Which of 10 crystals that contain phosphorus has an effective electron mass of 0.30 mₑ, within 0.01 mₑ? The effective electron mass is calculated with PBE in PySCF, one candidate at a time. Before these runs the structures were relaxed with a different method, PBEsol. From previous calculations, the band gap of each candidate is as follows.

| candidate | structure | band gap (eV) |
|---|---|---|
| Al4As3P | P-43m | 1.50 |
| AlInAsP | Pmm2 | 1.09 |
| Al6As5P | P3m1 | 1.52 |
| Ca3PH3 | Pm-3m | 2.21 |
| Li3P | Fm-3m | 1.53 |
| Al4AsP3 | P-43m | 1.35 |
| Al2In3BSb3P3 | P31m | 0.39 |
| Al3SbAsP | P3m1 | 0.56 |
| Al3InAs2P2 | Pmm2 | 1.25 |
| AlIn3B2Sb3P3 | P31m | 0.64 |

Within crystals that contain phosphorus, earlier results suggest that a larger band gap mostly means a larger effective electron mass. Candidates picked with that in mind.

Started with Ca3PH3. Its effective electron mass comes out at 0.60 mₑ. The value is too high, so the next pick has a smaller band gap. AlInAsP, with 1.09 eV, gives 0.11 mₑ. A straight line through the last two results puts the target at a band gap of about 1.52 eV. Nearest of those left is Al6As5P, at 1.52 eV, and it gives 0.38 mₑ. Linear estimate from the last two results: target near a band gap of 1.39 eV. Closest remaining candidate is Al4AsP3 (1.35 eV). Result: 0.31 mₑ. Match found: this is the crystal that was looked for. Search closed.